Question: at which biaxial strain in the (001) plane does the density of SrTiO3 (I4/mcm) reach 5.138 g/cm³, within 0.010 g/cm³? We answer it with calculations using MACE-MPA-0+D3(BJ) in MACE 0.3.16. The available settings are -3, -2, -1 and 0 %. There are no runs at any other setting.

First run, at 0 %: 5.077 g/cm³.

Current value: too low. The physics says that stretching a crystal usually lowers its density, so the next setting is −2 %, and it yields 5.205 g/cm³.

A linear estimate from the last two runs gives about −1.0 %. The closest available setting is −1 %, and it gives 5.141 g/cm³.

That is close enough to 5.138 g/cm³, within the tolerance, so the search ends after three runs.